For MgTe (wurtzite), we looked for the pressure at which the lattice parameter c was 7.317 Å, give or take 0.010 Å. We ran PBEsol in Quantum ESPRESSO at one setting after another. We could only run calculations at 0, 1, 2, 3 and 4 GPa, so we limited the search to these settings.

Our first run was at 1 GPa. It gave 7.343 Å.
We were too high at this stage. Since pressure usually shortens the lattice parameters, we moved to 3 GPa, on the side that should correct this. That run gave 7.233 Å.
The target lay between the results at 1 GPa and 3 GPa, so we tried 2 GPa, which lies between them. It gave 7.284 Å.
The search finished with no match. Between the neighbouring settings 1 GPa and 2 GPa the result passed through the target of 7.317 Å, but neither run came within the tolerance. The closer of the two was 1 GPa, which gave 7.343 Å. A straight line through both results reached the target at about 1.4 GPa.